**The share of Cd replaced by Zn at which Cd4Te2SeS (Cm) attains a given lattice parameter c**

To determine the share of Cd replaced by Zn at which Cd4Te2SeS (Cm) attains a lattice parameter c of 14.645 Å, within 0.040 Å, a series of Stillinger-Weber calculations was carried out in LAMMPS 22 Jul 2025. Only the settings 0, 12.5, 50, 87.5 and 100 % can be examined, as the runs are restricted to these values.

A first run at 50 % produces 14.207 Å. To learn how the value responds, a second run at 12.5 % follows the first, too low, result. It gives 14.539 Å. A straight line through the last two results reaches the target at about 1 %. The nearest available setting is 0 %, which gives 14.647 Å. This lies within the tolerance, and the search ended there.